I sought the pressure at which the volume per atom of Tl3AsS3 (R3m) reaches 24.41 Å³ within 0.20 Å³, using rSCAN calculations in VASP. Calculations can be carried out only at the following settings: 0, 2, 4 and 6 GPa.

I began at 0 GPa and obtained 27.62 Å³. The value obtained so far was too high. Since pressure lowers the volume per atom, I chose 2 GPa as the next setting, which gave 25.57 Å³.

From a linear estimate through the last two points, the target should lie at roughly 3.1 GPa. I chose 4 GPa as the nearest available setting, which gave 24.29 Å³. This is close enough to 24.41 Å³ to fall within the tolerance, so no further runs were needed.